The target is an elastic constant C33 of 93 GPa, within 8 GPa, and the candidates are 9 crystals of space group P4/nmm. Calculations with PBE in Quantum ESPRESSO are run for one of them at a time.

For each candidate the volume per atom is known from earlier calculations, and the values are as follows.

```
candidate  volume per atom (Å³)
LiBeAs                    14.51
LiBeP                     12.98
LaIO                      29.36
ScInN2                    12.24
YInN2                     13.93
CoCu                      11.43
CoAg                      14.50
LaZnPO                    18.33
LaClO                     19.85
```

For crystals of space group P4/nmm, earlier results suggest that where the volume per atom is larger, the elastic constant C33 is mostly lower. That points us toward the next candidate.

The first candidate is CoAg, and its elastic constant C33 comes out as 151 GPa.

We are above the target, so we move to a larger volume per atom and take LaZnPO (18.33 Å³). The result is 100 GPa.

The search is complete after two runs, since this crystal meets the requirement.